**Screening crystals of space group P4mm that contain selenium for minimum direct gap**

We seek, among 8 crystals of space group P4mm that contain selenium, a crystal whose minimum direct gap is 1.248 eV to within 0.060 eV. Each candidate is calculated in turn using HSE06 in VASP 6.6.1. Structural relaxation was carried out separately, with r2SCAN, prior to these calculations. Known values of the mean atomic mass for the candidates are as follows.

```json
[
  {"candidate": "Li2Cu2TeSe", "mean atomic mass (u)": 58},
  {"candidate": "Sr2Au2SeSF2", "mean atomic mass (u)": 90},
  {"candidate": "Sr2Cu2SeSF2", "mean atomic mass (u)": 56},
  {"candidate": "Sr2Li2SeSF2", "mean atomic mass (u)": 42},
  {"candidate": "LaAg2SbSe2O2", "mean atomic mass (u)": 83},
  {"candidate": "Rb2Cu2TeSe", "mean atomic mass (u)": 84},
  {"candidate": "K2Cu2TeSe", "mean atomic mass (u)": 69},
  {"candidate": "Mg3Pb3Se4S2", "mean atomic mass (u)": 90}
]
```

For crystals of space group P4mm that contain selenium, earlier results indicate that the minimum direct gap is mostly smaller where the mean atomic mass is higher. The choice of candidates follows this trend.

We begin with Li2Cu2TeSe and obtain 1.772 eV. This result is too high. A crystal with a higher mean atomic mass is tried next. That is K2Cu2TeSe, with a mean atomic mass of 69 u. It gives 1.516 eV. The line through the two most recent results reaches the target near a mean atomic mass of 81 u. We take LaAg2SbSe2O2 (83 u) and obtain 0.971 eV. The search stops here after three runs. The rule and the data collected up to this point place the mean atomic mass of the wanted crystal between 69 u and 83 u, and none of the remaining candidates falls in that range. Of all results, K2Cu2TeSe's value of 1.516 eV came closest.